# Target maximum zone-centre phonon frequency without LO shift: a search through crystals that contain silver

Aim of this series: pick out, from 13 crystals that contain silver, a crystal with a maximum zone-centre phonon frequency without LO shift of 247 cm⁻¹ within 4 cm⁻¹, calculating one candidate at a time with PET-OMat-S in UPET. For each candidate the volume per atom had been calculated before. The table gives these values.

```
candidate,structure,volume per atom (Å³)
Ga2Ag,P4/mmm,18.74
Tl5AgSe3,P-62m,32.66
SrNiAgAs2,I-4m2,20.09
TiCu2AgW,I4mm,14.74
Co2AgPd2Si5,P4mm,13.52
SrAg4SbP,R3m,22.12
InNi3CuAg,P-6m2,13.86
NaGa2AgTe4,I-4,33.51
TiAgRu2,I-4m2,14.98
NiAg2Au4Pt,P4/mmm,16.75
AlInAg2Te4,I-4,33.23
TaCo2Ag,P4/mmm,13.66
AgS,zinc blende,23.10
```

For crystals that contain silver, earlier results showed volume per atom and maximum zone-centre phonon frequency without LO shift moving in opposite directions: where the volume per atom was larger, the maximum zone-centre phonon frequency without LO shift was mostly lower. The candidates were chosen accordingly.

The search began with Ga2Ag. Result: 219 cm⁻¹. To bring the value up toward the target, a smaller volume per atom was tried: TiCu2AgW, at 14.74 Å³, which gave 231 cm⁻¹. Result too low. Moved to a smaller volume per atom with Co2AgPd2Si5 (13.52 Å³): 346 cm⁻¹. The last result was above the target. Next was InNi3CuAg, chosen for its larger volume per atom of 13.86 Å³, and it gave 241 cm⁻¹. The last result was below the target. Next was TaCo2Ag, chosen for its smaller volume per atom of 13.66 Å³, and it gave 248 cm⁻¹. The value fell within the tolerance, so the search ended with this crystal.